Among 11 crystals that contain fluorine, one with a mean nearest-neighbour distance of 1.790 Å ± 0.020 Å is sought. Each candidate is calculated in turn, using PBE in VASP.

Candidates, with mean atomic mass as already known:

```
candidate	structure	mean atomic mass (u)
KPdF3	cubic perovskite	40.50
AsF3	Fm-3m	32.98
BaZnF4	Cmc2_1	46.45
RbMg2BO3F2	R32	25.65
CuF2	P2_1/c	33.85
LaScF6	P-3m1	37.23
Na2CaOF2	P4/mmm	23.34
Na2CeTe2F	Cmmm	76.72
K2FeAgF6	Fm-3m	35.59
CuAgF2	P4/mmm	52.35
KNaCoF4	I4mm	28.14
```

For crystals that contain fluorine, earlier results indicate that mean atomic masses and mean nearest-neighbour distances mostly rise together. Candidates are chosen accordingly. First candidate: K2FeAgF6. Its mean nearest-neighbour distance is 2.231 Å. Too high. Next is RbMg2BO3F2, with the lower mean atomic mass of 25.65 u, giving 1.785 Å. This crystal satisfies the search for 1.790 Å. Total: two runs.